We look for the crystal among 15 crystals of space group I-4 whose bulk modulus is 82.29 GPa, within 2.00 GPa, and calculate the bulk modulus of one candidate at a time with PET-OMAD-S in UPET. Previous calculations fix the mean nearest-neighbour distance of every candidate. The table below gathers these results.

```
candidate	mean nearest-neighbour distance (Å)
AlGaAg2S4	2.328
AlGaHgTe4	2.661
Cd2SiGeP4	2.336
ZnAlInSe4	2.447
ScAlCuAgS4	2.317
AlIn4SbAs4	2.572
ZrZnCu2Se4	2.420
GaAg2BS4	2.121
Be2GeSnP4	2.225
CuAg2PS4	2.211
ZnGa2S4	2.291
ScAl2InN4	1.959
In2CdSe4	2.610
In2CdS4	2.483
ZnCuAgGeS4	2.297
```

For crystals of space group I-4, earlier results link a larger mean nearest-neighbour distance to a lower bulk modulus in most cases, and the search relies on this link.

1. A calculation for Cd2SiGeP4, the first candidate, yields 76.24 GPa.
2. The value lies below the target, and ZnCuAgGeS4, with a smaller mean nearest-neighbour distance of 2.297 Å, comes next. The calculation yields 75.46 GPa.
3. The calculation for ZnCuAgGeS4 departs from the target instead of approaching it. Other factors besides the mean nearest-neighbour distance clearly play a part, and the search proceeds. Since the value is too low, the search moves to ZnGa2S4, whose mean nearest-neighbour distance is smaller at 2.291 Å. Its result is 46.49 GPa.
4. Against expectation, ZnGa2S4 lands further from the target. The mean nearest-neighbour distance alone does not govern the result, so we keep searching. To raise the result, the next candidate is GaAg2BS4, whose mean nearest-neighbour distance of 2.121 Å is smaller. It gives 82.19 GPa.

With this result, the search has found the crystal it looks for.